The task is to find which of 12 crystals that contain boron has a Young's modulus of 327.69 GPa, within 10.00 GPa. The Young's modulus is calculated for one candidate at a time with PET-OMAD-S in UPET.

The candidates and their formation energy, as obtained in earlier calculations, are as follows.

```
candidate           formation energy (eV/atom)
InB3N4 (P-43m)                         −0.3431
B5Sb4As (R3m)                           0.3200
TiVB2 (C2/m)                           −0.8920
InBSbN (R3m)                            0.0481
Mg3B5C (Amm2)                          −0.1282
GaIn2BAs4 (I-4)                        −0.0996
AlB2N3 (Cmc2_1)                        −1.2583
GaIn4BSb6 (Cm)                          0.0920
TaB2 (P6/mmm)                          −0.7194
B4Sb3As (P-43m)                         0.3013
YRh3B (Pm-3m)                          −0.7856
B12BiSb2As3P6 (Pm)                     −0.0146
```

Among crystals that contain boron, a higher formation energy has in earlier results mostly gone with a lower Young's modulus, and the selection is made accordingly.

Starting with InB3N4, the result was 392.20 GPa.

The value lies above the target. The next calculation was for Mg3B5C, which has a higher formation energy (−0.1282 eV/atom), and the result was 322.89 GPa.

The result matches the target of 327.69 GPa, so this is the crystal that was looked for. The search took two runs.